### Screening films that contain niobium for a target maximum atomic spin moment

Goal: among 12 films that contain niobium, find one with a maximum atomic spin moment of 1.26 μB within 0.10 μB. Each candidate is calculated in turn with PBEsol using Quantum ESPRESSO 7.5. Earlier calculations give the mean nearest-neighbour distance of each candidate:

| candidate | crystal structure | film | mean nearest-neighbour distance (Å) |
|---|---|---|---|
| NbMnP2(10-10) | P-3m1 | 5.6 Å | 2.357 |
| NbCrO4(100) | I-4m2 | 3.9 Å | 1.875 |
| BaNbMnAs2(100) | I-4m2 | 6.0 Å | 2.630 |
| NbVN2(11-20) | P-6m2 | 5.7 Å | 1.988 |
| NbMnAs2(11-20) | P-3m1 | 3.4 Å | 2.475 |
| TiNbO4(010) | Pnc2 | 9.3 Å | 1.864 |
| Nb2CrCN2(001) | Immm | 13.8 Å | 2.087 |
| NbVSe4(100) | Cmmm | 4.3 Å | 2.455 |
| NbCrAlC(11-20) | P-6m2 | 6.0 Å | 2.146 |
| NbZn2Fe(110) | P4/mmm | 5.8 Å | 2.558 |
| NbV2Pt2Si(110) | – | 8 Å, Nb at the surface | 2.485 |
| NbVO4(100) | Imm2 | 7.9 Å | 1.835 |

For films that contain niobium, a larger mean nearest-neighbour distance has mostly gone with a larger maximum atomic spin moment in earlier results. The choice is guided by that. Starting with NbCrO4(100) gives 2.21 μB. Too high. Turning to a smaller mean nearest-neighbour distance, the next candidate is NbVO4(100) (1.835 Å), which gives 1.27 μB. The search ends here, after two runs: this crystal meets the target, 1.26 μB.